# BaAg2S2 (P-3m1): setting the minimum direct gap by biaxial strain in the (10-10) plane

We look for the biaxial strain in the (10-10) plane that gives BaAg2S2 (P-3m1) a minimum direct gap of 1.81 eV, to within 0.01 eV. Each run is an HSE06@PBE calculation in GPAW 26.7.0. The geometry was not relaxed here. That step used PBEsol beforehand. For this search, the available settings are -3, -1.5, 0, +1.5 and +3 %. Values in between cannot be calculated.

We start at -1.5 %. The result is 1.99 eV. That is too high. One run does not show which way to go. So a second run follows at -3 %. It gives 2.00 eV. That step went the wrong way. So 0 %, on the other side, comes next. It gives 1.98 eV. The change helped, but the target is not reached yet. Next is +1.5 %, further along. It gives 1.90 eV. Draw a straight line through the last two results. It hits the target at about +3.2 %. We run the nearest setting, +3 %, and get 1.81 eV. The result matches 1.81 eV within the tolerance. We stop here.